At which biaxial strain in the (0001) plane does the in-plane stress of SiSn3C2 (P3m1) reach 4.97 GPa, within 0.60 GPa? We answer this with r2SCAN+rVV10 calculations in VASP 6.6.1. Only the settings -2.4, -1.2, +1.2 and +2.4 % are available for runs.

The first run, at +1.2 %, gives 2.78 GPa. The current result is too low, and more stretching needs more tensile stress. The next run therefore uses +2.4 % and yields 5.22 GPa.

The target of 4.97 GPa is met within the tolerance, so no further run is needed. By interpolation, the runs give about +2.28 % as the setting for exactly 4.97 GPa.